We want the pressure at which TaNb2AsO10 (Pm) has a minimum direct gap of 1.34 eV. A deviation of up to 0.02 eV is acceptable. The calculations use r2SCAN in GPAW 26.7.0. Runs are possible only at the settings 0, 4, 8, 12 and 16 GPa.

We begin at 0 GPa. The result is 1.20 eV. A first result below the target at the outermost setting leaves only one direction open. The search therefore turns to 4 GPa and finds 1.26 eV. From the last two points, a straight line predicts the target at roughly 9.3 GPa. We choose 8 GPa, which is closest. The result is 1.35 eV. The tolerance is met. The search took three runs.